We seek the pressure that brings the lattice parameter a of SnS2 (CdI2 type) to 3.6313 Å, within 0.0030 Å, using PBE+D3(BJ) calculations in Quantum ESPRESSO 7.5. The admissible settings are 0, 1.5, 3, 4.5 and 6 GPa, and no others.

At 0 GPa, the first run gives 3.6677 Å. It is known that pressure usually shortens the lattice parameters. With the value too high, the search moves to 3 GPa, which gives 3.6325 Å. This is close enough to the target, and the search ends here after two runs.